There are 11 crystals that contain tin to choose from. We look for one with a Young's modulus of 260.1 GPa, within 9.0 GPa. The Young's modulus is calculated with r2SCAN in VASP, one candidate at a time.

We start from known values. The table shows the mean nearest-neighbour distance of each candidate, taken from earlier calculations.

| candidate | mean nearest-neighbour distance (Å) |
|---|---|
| ZrFe2Sn (Heusler) | 2.68 |
| ZrNiSn (half-Heusler) | 2.65 |
| SnSe (P4_2/mmc) | 2.81 |
| SnO (rock salt) | 2.53 |
| SiSn (P-6m2) | 2.49 |
| BaAlSn (P-6m2) | 3.03 |
| BaCaSn2O6 (Fm-3m) | 2.21 |
| SnO2 (Pbcn) | 2.04 |
| SnO2 (P4_2/mnm) | 2.06 |
| Be2SiSnSbAs3 (P1) | 2.34 |
| Si2GeSnO8 (Immm) | 1.82 |

The choice is guided by earlier results for crystals that contain tin. In those, the mean nearest-neighbour distance and the Young's modulus mostly move in opposite directions. A larger mean nearest-neighbour distance therefore points to a lower Young's modulus.

1. First comes BaCaSn2O6. The calculated Young's modulus is 250.3 GPa.
2. This is too low. So we pick a crystal with a smaller mean nearest-neighbour distance: SnO2 (P4_2/mnm), with 2.06 Å. It gives 258.9 GPa.

This crystal meets the tolerance. The search ends after two runs.